Among 14 crystals that contain arsenic, one is sought whose density equals 5.2 g/cm³ within 0.1 g/cm³. The candidates are calculated one after the other with r2SCAN in the unnamed code.

For each candidate, the already known mean atomic mass is listed below.

| candidate | structure | mean atomic mass (u) |
|---|---|---|
| GaIn2Sb2As | P3m1 | 103.0 |
| In4CdAs4Se | R3m | 95.0 |
| InFeAsN | P3m1 | 64.9 |
| Sc3GaAs4 | P3m1 | 63.0 |
| AlIn5SbAs3N2 | P1 | 81.3 |
| CaAgAs | P6_3/mmc | 74.3 |
| SrCa2As2 | P-3m1 | 63.5 |
| Zr2As3S12N | Pm | 44.8 |
| B2AsP | Cm | 31.9 |
| AlGa2As2P | P3m1 | 57.9 |
| AuSnAs | C2 | 130.2 |
| AlGa2InSb3As | Pm | 90.2 |
| AlGa3SbAsP2 | Amm2 | 61.8 |
| Ga6In2As5N3 | Pm | 66.5 |

Among crystals that contain arsenic, a higher mean atomic mass has in earlier results mostly gone with a higher density, and the search is guided accordingly. The first crystal calculated is SrCa2As2, with a result of 3.4 g/cm³. The result lies below the target. The next choice is therefore In4CdAs4Se, whose mean atomic mass of 95.0 u is higher. Its result is 5.5 g/cm³. The last two results suggest, by a linear estimate, a mean atomic mass of about 90.5 u. AlGa2InSb3As is closest among those left, at 90.2 u. It yields 5.2 g/cm³. The result matches the target of 5.2 g/cm³ within the tolerance, so this crystal is the one looked for, found after three runs.